Among 11 crystals that contain hafnium, a crystal with a density of 10.45 g/cm³, within 0.30 g/cm³, is sought. Candidates are calculated one after the other with LDA in SIESTA 5.4.2.

The table below lists the known mean atomic mass of each candidate.

```
candidate,structure,mean atomic mass (u)
HfNbW2Mo2,Imm2,138.5
HfMoS4,P-6m2,67.1
HfTiSi3Ge,C2,63.9
HfTi2N,Cmmm,72.1
HfIr3,Cu3Au type,188.8
Zr3HfO8,Amm2,48.3
HfW3Mo2N6,C2/m,83.8
Hf3TiN4,R-3m,79.9
ZrHfSe2S2,P3m1,82.0
SrHfTi2O6,P4/mmm,45.8
HfNiSi,half-Heusler,88.4
```

In choosing candidates, use is made of earlier results for crystals that contain hafnium, in which a higher density was mostly found where the mean atomic mass was higher.

A first calculation was made for HfMoS4, giving 6.06 g/cm³. To bring the result up, a candidate with a higher mean atomic mass is needed. The next calculation is for HfNiSi, with a mean atomic mass of 88.4 u, and gives 9.63 g/cm³. Since the result was too low, HfNbW2Mo2 was chosen next for its higher mean atomic mass of 138.5 u. A value of 13.52 g/cm³ was obtained. At this stage the search is considered complete, with no crystal found. The results so far, read together with the search rule, point to a mean atomic mass between 88.4 u and 138.5 u. No untried candidate is located in that range. Of all the results, the one for HfNiSi came closest, at 9.63 g/cm³. The total effort amounted to three runs.